The task is to find, among 10 crystals of space group I4/mmm that contain chlorine, one with an effective electron mass within 0.01 mₑ of 0.40 mₑ. Each candidate requires a separate PBEsol calculation in VASP 6.6.1. The minimum direct gap of each candidate is known from earlier calculations and is listed below.

\begin{tabular}{lr}
\hline
candidate & minimum direct gap (eV) \\
\hline
Ca4CCl4 & 0.712 \\
Cd4CCl4 & 1.111 \\
Tl2CdCl4 & 2.823 \\
Cs3Ca2Cl7 & 5.346 \\
Ag2SnBr4Cl2 & 0.936 \\
Cs2Sr2BrCl5 & 4.660 \\
Na3Ca2Cl7 & 3.749 \\
Mg3H2Cl4 & 3.743 \\
K3Ca2Cl7 & 4.912 \\
Rb3Ca2Cl7 & 5.078 \\
\hline
\end{tabular}

In earlier results for crystals of space group I4/mmm that contain chlorine, the effective electron mass mostly rises with the minimum direct gap: a larger minimum direct gap goes with a larger effective electron mass. The candidates are chosen accordingly.

The first run, on Cd4CCl4, yields 0.13 mₑ.

Too low. Next: Cs2Sr2BrCl5, with a larger minimum direct gap (4.660 eV). Result: 0.40 mₑ.

This crystal is the one sought, and the search ends after two runs.